The aim is to find, among 11 crystals that contain nitrogen, one with an electron–phonon coupling constant of 0.526 (tolerance 0.020). Each candidate is calculated in turn with r2SCAN in the unnamed plane-wave code.

The Drude plasma energy of each candidate is known from earlier calculations:

| candidate | structure | Drude plasma energy (eV) |
|---|---|---|
| Ta2NbCN2 | Pm | 3.6 |
| TaVN | P3m1 | 5.3 |
| Ta2NbCN2 | P3m1 | 4.0 |
| Ta2WN3 | Amm2 | 4.3 |
| HfNbCN | P3m1 | 3.1 |
| ZrHfN2 | R-3m | 7.9 |
| Ti3CN2 | Immm | 6.2 |
| Mg2InN | R-3m | 5.1 |
| ZrTaN2 | P-6m2 | 4.4 |
| V2CN | P-6m2 | 5.2 |
| NbVN2 | P-6m2 | 2.9 |

Earlier results for crystals that contain nitrogen show that those with a higher Drude plasma energy mostly have a larger electron–phonon coupling constant. That guides the choice here. The first run, for ZrHfN2, gives 0.884. That is above target. Next is TaVN, with a lower Drude plasma energy of 5.3 eV. Result: 0.459. Below target, so the next candidate has a higher Drude plasma energy: Ti3CN2 at 6.2 eV. It gives 0.534. This crystal meets the target within the tolerance. Total: three runs.